# Target maximum zone-centre phonon frequency without LO shift across crystals with the rock-salt structure

Which of 13 crystals with the rock-salt structure has a maximum zone-centre phonon frequency without LO shift of 137.8 cm⁻¹, within 20.0 cm⁻¹? The maximum zone-centre phonon frequency without LO shift is calculated with r2SCAN in VASP, one candidate at a time.

Earlier calculations give the bulk modulus of each candidate:

```
candidate,bulk modulus (GPa)
ThSe,107
YBi,59
TaP,195
CdSe,70
MoC,349
MgO,171
EuTe,36
HfN,292
MgSe,67
TaN,352
SnAs,73
BaTe,30
AlN,278
```

The choice draws on earlier results for crystals with the rock-salt structure: there, a higher bulk modulus usually comes with a higher maximum zone-centre phonon frequency without LO shift.

1. The first candidate is MoC, with a maximum zone-centre phonon frequency without LO shift of 351.9 cm⁻¹.
2. Too high, so the search moves to a lower bulk modulus and takes MgO (171 GPa), which yields 405.9 cm⁻¹.
3. The value of MgO went the wrong way, so the bulk modulus does not settle the result on its own. The search continues. A lower bulk modulus should lower the result, so BaTe (30 GPa) follows and gives 93.9 cm⁻¹.
4. Drawing a straight line through the two latest points gives a bulk modulus near 50 GPa, so YBi (59 GPa) is next. It gives 139.3 cm⁻¹.

This is the crystal the search was looking for.